# Search among crystals of space group R3m that contain arsenic for a crystal with a set transverse speed of sound

Among 15 crystals of space group R3m that contain arsenic, a crystal with a transverse speed of sound of 1.5 km/s, within 0.1 km/s, is sought. Candidates are calculated one after the other with MACE-MPA-0 in MACE 0.3.16. Values of mean nearest-neighbour distance from earlier calculations are given below for each candidate.

| candidate | mean nearest-neighbour distance (Å) |
|---|---|
| AlInAs2 | 2.5194 |
| InAsO3 | 1.8888 |
| Sb7As | 2.8383 |
| In4SbAsP2 | 2.6273 |
| ZnSnAsP | 2.4914 |
| AlIn4As3P2 | 2.5629 |
| GaIn4Sb3As2 | 2.7185 |
| Al2Ga3As3N2 | 2.1946 |
| InBAsN | 1.8613 |
| Ga2In3AsN4 | 2.1393 |
| B5As2P3 | 1.9889 |
| In3B2As3P2 | 2.3048 |
| Rb4ZnAsP | 2.9734 |
| Al4SbAsP2 | 2.4253 |
| Ga4SbAsP2 | 2.4352 |

The selection is guided by a trend seen in earlier results for crystals of space group R3m that contain arsenic: where the mean nearest-neighbour distance is larger, the transverse speed of sound is mostly lower.

A first calculation was made for B5As2P3, giving 4.9 km/s.

That is too high, so the next candidate should have a larger mean nearest-neighbour distance: Rb4ZnAsP, with a mean nearest-neighbour distance of 2.9734 Å. It gives 1.3 km/s.

The linear estimate based on the last two results is a mean nearest-neighbour distance of about 2.9187 Å. Since Sb7As, with 2.8383 Å, comes nearest among the remaining candidates, it was chosen, and 1.5 km/s was found.

With this result, the crystal sought is identified, and the search is stopped.